**Candidate search for a given effective electron mass among crystals that contain oxygen**

Among 12 crystals that contain oxygen, one with an effective electron mass of 0.97 mₑ ± 0.03 mₑ is sought. Each candidate is calculated in turn, using PBEsol in SIESTA. Geometry relaxation was done separately, with r2SCAN. Band gap from earlier calculations, by candidate:

| candidate | band gap (eV) |
|---|---|
| Si3GeO8 (P3m1) | 4.966 |
| Na2TaNbO6 (Pmm2) | 2.036 |
| ZrHfO4 (Pmmn) | 4.125 |
| LaAl2BiO6 (I-42m) | 2.503 |
| Y2ScAlO6 (P-6m2) | 3.058 |
| LuSbO3 (R-3) | 2.914 |
| ScGaO3 (R3m) | 2.008 |
| K3TaNb2O9 (Amm2) | 1.891 |
| ZrHfPb2O6 (Imm2) | 2.582 |
| ScInO3 (R3m) | 2.128 |
| NaZnBO3 (C2/c) | 3.068 |
| ZrSiGe2O6 (Pmm2) | 1.597 |

Among crystals that contain oxygen, a larger band gap mostly goes with a larger effective electron mass, according to earlier results. The search uses this.

Candidate 1, ScGaO3: effective electron mass 0.27 mₑ. That is too low. Next comes a crystal with a larger band gap: Si3GeO8, at 4.966 eV. It gives 0.95 mₑ. This crystal matches the target of 0.97 mₑ. The search ends after two runs.